At which share of Os replaced by Co does the Debye temperature of AlOs (CsCl type) come to 656.00 K, within 10.00 K? Calculations with PBEsol in VASP are used to answer this. Runs are possible at 0, 25, 50, 75 and 100 % only, so the answer has to be one of these settings.

Starting at 75 %, the calculation gives 578.97 K. Since the value is below the target and a single run gives no direction, a second run follows at 50 %, giving 494.94 K.

A straight line through the last two runs reaches the target at about 98 %. The nearest available setting is 100 %, which gives 650.88 K. With this value inside the tolerance, the search stops after three runs.